On the choice of biaxial strain in the (100) plane that gives CdPb3Se4 (C2/m) a desired minimum direct gap

Calculations with PBE0@PBE in GPAW are used to determine the biaxial strain in the (100) plane at which CdPb3Se4 (C2/m) attains a minimum direct gap of 1.93 eV, to within 0.02 eV. It should be said that the structures were not relaxed in these calculations but had been relaxed beforehand with r2SCAN. At our disposal are runs at the settings -1.5, 0, +1.5 and +3 % and at no others, and it is within this set that the answer has to be found.

At 0 %, the starting point, the result is 1.89 eV.
The result falls short of the target. With only one run it is not yet known which way the setting should change, so a second run follows at −1.5 %, and it yields 1.76 eV.
The last step went the wrong way, so the next run is made on the other side, at +3 %. It gives 2.04 eV.
Drawing a straight line through the last two points, one expects the target near +1.2 %. The run at +1.5 %, the nearest setting to this, yields 1.98 eV.
The search therefore stops here. The target value 1.93 eV lies between the results for the adjacent settings 0 % and +1.5 %, but both miss it by more than the tolerance allows. The better of the two is 0 %, with 1.89 eV, while a straight line through both results meets the target at approximately +0.7 %.